I have 10 crystals that contain gallium to choose from, and I want one with a transverse speed of sound of 4.71 km/s within 0.10 km/s. I compute the transverse speed of sound for one candidate at a time, with LDA in VASP. The table below gives the mean nearest-neighbour distance of each candidate, as known from earlier calculations.

```
candidate      structure  mean nearest-neighbour distance (Å)
GaInN2            Pmn2_1                                 1.97
AlGaIn2Sb2As2       Pmm2                                 2.56
Ga3InSbP3            R3m                                 2.42
AlGa2N3             P3m1                                 1.91
AlGaIn2SbAs3          Pm                                 2.52
GaPd           CsCl type                                 2.63
Mg2GaAgTe4         I-42m                                 2.66
GaAlN2              P3m1                                 1.90
Ga2InAs2P           P3m1                                 2.42
Sc2AlGaO6          P-6m2                                 1.92
```

To choose the next candidate, I relied on earlier results for crystals that contain gallium: in these, a larger mean nearest-neighbour distance mostly comes with a lower transverse speed of sound.

1. The first candidate is GaInN2, with a transverse speed of sound of 3.40 km/s.
2. The value is below the target. I therefore chose AlGa2N3, with its smaller mean nearest-neighbour distance of 1.91 Å, and got 4.64 km/s.

This is the crystal I was looking for, so the search ends after two runs.